### Finding the biaxial strain in the (001) plane that gives ThGeO4 (I4_1/a) a chosen in-plane stress

For ThGeO4 (I4_1/a), the question is which biaxial strain in the (001) plane brings the in-plane stress to 2.1 GPa within 0.5 GPa. Calculations with r2SCAN in the unnamed code were used to find out. For this part of the report, the only settings that could be modelled were -1.5, -0.75, +0.75 and +1.5 %.

Starting at -1.5 % gives a value of -4.9 GPa. It is known that more stretching needs more tensile stress. As the result up to this point was too low, this pointed towards -0.75 %, which gave -2.4 GPa. A linear estimate from the last two runs puts the target at roughly +0.60 %, so the next run was at +0.75 %, the closest setting available. It gives 2.3 GPa. The result is within the tolerance of the target, so the search finished after three runs.